The search covers 12 crystals that contain aluminium. The goal is a formation energy of -0.3835 eV/atom within 0.0100 eV/atom, calculated for each candidate in turn with PET-OMat-S in UPET.

For each candidate we already know the mean nearest-neighbour distance from previous calculations, as the table shows.

```
candidate          mean nearest-neighbour distance (Å)
AlPtPb (Imma)                                    2.761
ScAl2GaN4 (P4mm)                                 2.021
Al2GaAs3 (P3m1)                                  2.483
Al2Ni3P (R-3m)                                   2.367
AlWN2 (Imm2)                                     2.116
AlGaIn2As4 (R3m)                                 2.534
Al3Ga2InAs6 (Cm)                                 2.495
AlPbP (P3m1)                                     2.523
Al4Ga4P3N5 (Pm)                                  2.009
Al3FeCo4 (Im-3m)                                 2.466
Al6BiSbAs4 (C222)                                2.542
EuAl2Si2 (P-3m1)                                 2.638
```

The choice follows a trend from earlier results for crystals that contain aluminium. Where the mean nearest-neighbour distance is larger, the formation energy is mostly higher as well.

The first candidate is AlPbP, and its formation energy comes out as -0.2251 eV/atom.

The value is too high. Next is Al2Ni3P, whose mean nearest-neighbour distance of 2.367 Å is smaller, and the result is -0.4813 eV/atom.

A straight line through the last two results puts the target at a mean nearest-neighbour distance of about 2.427 Å. Of the candidates left, Al3FeCo4 comes nearest with 2.466 Å, and it gives -0.4626 eV/atom.

To raise the value, you take Al3Ga2InAs6, with a larger mean nearest-neighbour distance (2.495 Å), and obtain -0.3741 eV/atom.

The value is close enough to -0.3835 eV/atom, so this crystal is the answer.